Goal: among 8 crystals of space group C2, find one whose band gap is 4.4 eV within 0.2 eV. Calculations use PBE0@PBE in GPAW 26.7.0, one crystal at a time. All crystal structures had been relaxed with PBE before these calculations. The table lists the known mean atomic mass of every candidate.

```
candidate,mean atomic mass (u)
Sn2CO6,38.4
LuYSi2O7,39.3
Li4NbSbO6,28.2
Si2CO6,18.2
Al3SbAs2O12,30.3
Ge2CO6,28.1
LaTa2AlSe8,96.6
Pb6Te3Se2S,151.3
```

We use a trend from earlier results for crystals of space group C2: where the mean atomic mass is higher, the band gap is mostly smaller.

The first candidate is Si2CO6. Its band gap comes out as 8.7 eV. Above target. LaTa2AlSe8 has a higher mean atomic mass, 96.6 u, and gives 1.5 eV. Below target. Sn2CO6 has a lower mean atomic mass, 38.4 u, and gives 4.3 eV. The result meets the target of 4.4 eV, so this is our crystal.